Calculations with PET-OMAD-S, performed in UPET 0.3.1, are used to locate the pressure at which ZrInCu2 (Heusler) has an elastic constant C12 of 126 GPa, within 2 GPa. Calculations are available only at the following settings: 0, 2, 4, 6 and 8 GPa.

An initial run is made at 0 GPa, and it gives 101 GPa. With the extreme setting of the first run giving too low a result, every remaining candidate lay on a single side of it. Of these, 4 GPa was tried next, and the calculation returned 117 GPa. A straight line through the last two runs reaches the target at about 6.2 GPa. The nearest available setting is 6 GPa, which gives 126 GPa. The result falls within the tolerance, which concludes the search.